A crystal with a surface energy of 3.067 J/m², within a tolerance of 0.100 J/m², is sought among 15 films with (010) faces. Calculations are performed one crystal at a time, with PBE in VASP 6.6.1. For each candidate, the mean nearest-neighbour distance has been obtained in earlier calculations. These values are listed here.

| candidate | crystal structure | film | mean nearest-neighbour distance (Å) |
|---|---|---|---|
| Sc2Pt3Si2(010) | Pbam | 13.1 Å | 2.5486 |
| Zr2NiP(010) | P2_1/m | 5.5 Å | 2.4638 |
| PdPtSi2(010) | Pmc2_1 | 12.2 Å | 2.4168 |
| InAs(010) | rock salt | 10.2 Å | 2.8031 |
| BeAl2Ni3(010) | Cmmm | 6.0 Å | 2.3437 |
| Ni2Ge(010) | Pnma | 5.8 Å | 2.3894 |
| TaNO(010) | P2_1/c | 5.1 Å | 1.9331 |
| Zn4CdTeS4(010) | R3m | 6.0 Å | 2.3557 |
| TaNbAsP(010) | Imm2 | 3.4 Å | 2.4584 |
| Sn2TeS3(010) | Imm2 | 8.0 Å | 2.5930 |
| AlCuPt(010) | Ima2 | 13.1 Å | 2.4262 |
| Al3Ga2Sb3As2(010) | Cm | 6.4 Å | 2.5631 |
| AlAu(010) | P2_1/m | 5.2 Å | 2.5523 |
| MgZnO2(010) | Cmmm | 11.8 Å | 1.9336 |
| FeCoB2(010) | Amm2 | 4.3 Å | 1.9300 |

For films with (010) faces, earlier results indicate that the surface energy is mostly lower where the mean nearest-neighbour distance is larger. The candidates are chosen on this basis.

PdPtSi2(010) was calculated first and yielded 1.873 J/m².

As the last result is too low, MgZnO2(010), with a smaller mean nearest-neighbour distance (1.9336 Å), was calculated next and gave 3.047 J/m².

With this result inside the tolerance, the search among the crystals was concluded after two runs.